**Choosing the biaxial strain in the (0001) plane at which CaYMg4 (P-6m2) attains a required mean nearest-neighbour distance**

For CaYMg4 (P-6m2), which biaxial strain in the (0001) plane gives a mean nearest-neighbour distance of 3.1807 Å, within 0.0020 Å? We answer this with calculations in VASP, using PBEsol. A run may be requested at -1.6, -0.8, 0, +0.8 and +1.6 %, but not at any other setting.

Starting at 0 %, we obtain 3.1692 Å. The current value is too low. It is known that stretching a crystal usually moves its atoms apart, so the appropriate next step is +1.6 %, for which the value is 3.1843 Å.

One result at 0 % and another at +1.6 % lie on either side of the target, so we take +0.8 %, which lies between them. The result is 3.1799 Å. The result falls within the tolerance, so no further runs are needed. In all, three runs were made. To reach 3.1807 Å exactly, interpolation between the runs suggests a setting of about +0.945 %.